## Searching crystals of space group Imm2 for a set band gap

We searched 15 crystals of space group Imm2 for a band gap of 3.36 eV within 0.10 eV, running LDA in VASP 6.6.1 on one candidate at a time. The structures had been relaxed beforehand with r2SCAN.

The table gives the mean atomic mass of each candidate, known in advance.

```
candidate   mean atomic mass (u)
Al5Sb2As3                  60.32
Cd3Te2Se                  111.90
Ta2V2Si7Ge                 61.08
Si3GeSn2                   65.72
Al4GaSb5                   78.65
LaScAl2O6                  33.38
TiCu2Se3                   68.65
Ge5Sn                      80.31
In3SbAsP                   95.35
SiGe2SnO8                  35.00
Al2InSbAs2                 73.40
LuYIn2O6                   58.95
Ti2RuMoN2                  53.46
Ga5Sb2As3                  81.69
GeSn                       95.67
```

In earlier results for crystals of space group Imm2, the band gap was mostly smaller when the mean atomic mass was higher. The candidates were chosen with this in mind. We started with Si3GeSn2, which gave 0.00 eV. The value fell short of the target, so we moved to a lower mean atomic mass and took LaScAl2O6 (33.38 u), which gave 3.57 eV. Following a straight line through the last two points to a mean atomic mass of about 35.28 u, we chose SiGe2SnO8 (35.00 u). The result was 1.84 eV. The search closed after three runs without a result. Judged by the values obtained and the rule guiding the search, the mean atomic mass sought lay between 33.38 u and 35.00 u. None of the candidates not yet computed fell within those limits. The closest value was 3.57 eV, for LaScAl2O6.